**Matching a change in volume per atom within scandium-doped crystals that contain oxygen**

Target: a change in volume per atom of -8.505 % ± 0.200 %, among 12 scandium-doped crystals that contain oxygen. Each change in volume per atom is calculated individually with r2SCAN in the unnamed plane-wave code. The table lists the distance to the site's neighbours of each candidate, taken from earlier calculations.

```
candidate  crystal structure                      defect  mean distance to neighbours (Å)
SrHfO3                  Pnma  Sc-doped, cell of 40 atoms                             2.10
LiTaO3                   R3c  Sc-doped, cell of 40 atoms                             2.14
BaTiO3                  P4mm  Sc-doped, cell of 40 atoms                             2.11
Ta3NbO8               P4/mmm  Sc-doped, cell of 48 atoms                             2.21
Zr3HfO8                 Pmm2  Sc-doped, cell of 24 atoms                             2.09
LiNbO3                   R3c  Sc-doped, cell of 40 atoms                             2.12
IrO2                P4_2/mnm  Sc-doped, cell of 24 atoms                             2.05
Sr3Ti2O7              I4/mmm  Sc-doped, cell of 48 atoms                             2.05
SrWO4                 I4_1/a  Sc-doped, cell of 24 atoms                             2.31
Sr3V2O8                 R-3m  Sc-doped, cell of 52 atoms                             2.21
CaWO4                 I4_1/a  Sc-doped, cell of 48 atoms                             2.27
LuTa2InO8                 P2  Sc-doped, cell of 48 atoms                             2.14
```

The choice of candidate follows a trend seen in earlier results for scandium-doped crystals that contain oxygen: a larger distance to the site's neighbours mostly comes with a smaller change in volume per atom.

The search begins with Sc-doped LiTaO3, whose change in volume per atom is 2.526 %. Too high. The next candidate, Sc-doped SrWO4, has a larger distance to the site's neighbours of 2.31 Å and gives -8.624 %. This crystal matches the target of -8.505 %, and the search ends after two runs.